We look among 15 crystals that contain niobium for one whose formation energy is -1.7564 eV/atom, to within 0.0600 eV/atom. Each candidate is calculated separately with PET-OMAD-S in UPET 0.3.1. The table lists the volume per atom of every candidate, taken from earlier calculations.

\begin{tabular}{lr}
\hline
candidate & volume per atom (Å³) \\
\hline
Ta3Nb3Al2 (R32) & 17.06 \\
Nb3Pb (Pm-3n) & 18.72 \\
TaNbSbPS2 (Pm) & 18.65 \\
TaNbP2 (Pm) & 17.51 \\
NbSi3C4 (P3m1) & 11.26 \\
TaNbN2 (P31m) & 11.28 \\
Zr2Nb3N5 (R-3m) & 10.97 \\
HfNbSi4 (F222) & 15.06 \\
Ti3NbN4 (Cmmm) & 9.60 \\
Ta3Nb2C5 (R3m) & 12.78 \\
TaNbW2 (F-43m) & 16.51 \\
NbN (P6\_3/mmc) & 10.62 \\
NbW4 (I4/mmm) & 16.04 \\
TaNb (Cmmm) & 17.62 \\
NbSiC2 (P6\_3mc) & 12.21 \\
\hline
\end{tabular}

Earlier results for crystals that contain niobium show that those with a larger volume per atom mostly have a higher formation energy. That guides the choice here.

First candidate: TaNbW2. Its formation energy comes out at -0.0502 eV/atom.

Too high. So next a crystal with a smaller volume per atom: Ti3NbN4, whose volume per atom is 9.60 Å³. It gives -1.7690 eV/atom.

That fits, so the search stops with this crystal after two runs.